Which of 15 crystals that contain carbon has a density of 7.46 g/cm³, within 0.40 g/cm³? The density is calculated with PBE in SIESTA, one candidate at a time. The mean atomic mass is already known for every candidate, as listed below.

| candidate | structure | mean atomic mass (u) |
|---|---|---|
| TaSi5SnC5 | Cm | 41.68 |
| NaZnCO3F | P-6m2 | 23.91 |
| TiVC2 | R-3m | 30.71 |
| VMoC | I-4m2 | 52.97 |
| TaNb4C2N3 | Pm | 61.86 |
| Si4GeSn4C3 | Cm | 57.99 |
| Ti4AlSiC2 | Pm | 33.82 |
| Ta5Al2C3 | R-3m | 99.47 |
| Ti2GaC | P6_3/mmc | 44.37 |
| SrC2 | C2/c | 37.21 |
| Nb2CN | Cmmm | 52.96 |
| TiVC2 | P4/mmm | 30.71 |
| Hf2Nb3SiCN3 | Imm2 | 71.78 |
| SiC2 | P3m1 | 17.37 |
| Ta4Ge3C | Pm | 119.21 |

Earlier calculations on crystals that contain carbon show that the density mostly increases with the mean atomic mass. This rule, which we apply only to crystals that contain carbon, guides the choice. For the first candidate, Ti2GaC, we obtain a density of 5.30 g/cm³. This is too low, so we turn to a crystal with a higher mean atomic mass: TaNb4C2N3, with 61.86 u. It gives 9.17 g/cm³. A straight line through the last two results puts the target at a mean atomic mass of about 54.13 u. Of the remaining crystals, VMoC comes nearest (52.97 u), and it gives 7.32 g/cm³. This is the crystal we were looking for, so the search ends after three runs.